The task is to find, among 8 crystals of two elements, a crystal with a density of 7.0 g/cm³, to within 0.2 g/cm³, calculating one candidate at a time with PBE in GPAW.

Each candidate's mean atomic mass is already available, as listed here:

\begin{tabular}{lrr}
\hline
candidate & structure & mean atomic mass (u) \\
\hline
In4Sn & C2/m & 115.60 \\
AlIn & Cmmm & 70.90 \\
HfAu2 & I4/mmm & 190.81 \\
Zr7Nb2 & P-6m2 & 91.60 \\
V4C & Pm-3m & 43.16 \\
Pb2Bi & P6/mmm & 207.79 \\
MgS & P6\_3mc & 28.18 \\
LuCo2 & cubic Laves & 97.61 \\
\hline
\end{tabular}

Among earlier results for crystals of two elements, those with a higher mean atomic mass mostly have a higher density, so that is what guides the choice here.

The first candidate is AlIn, with a density of 5.3 g/cm³. We're below the target, so we pick LuCo2, whose mean atomic mass of 97.61 u is higher. That gives 11.0 g/cm³. A straight line through the last two results puts the target at a mean atomic mass of about 78.87 u. Among the candidates left, Zr7Nb2 comes nearest with 91.60 u, and it gives 6.9 g/cm³. That settles it: this crystal is the one we were looking for.